At which share of Ga replaced by Al does Ga3InSb2AsP (Cm) have a lattice parameter b of 4.200 Å, within 0.001 Å? To find out, we run PBEsol calculations in the unnamed plane-wave code at several settings. Here the available settings are 0, 33.3, 66.7 and 100 %, and results exist for no others.

Starting at 0 %, the result is 4.197 Å.

We started at one end of the available settings, and the value there is too low. Only the settings on the opposite side can help, so the next run uses 33.3 % and yields 4.202 Å.

Although 4.200 Å falls between the results for the neighbouring settings 0 % and 33.3 %, neither of them comes within the tolerance, so the search ends without a match. Of the two, 33.3 % comes closest with 4.202 Å, and interpolating linearly between them puts the target near 20 %.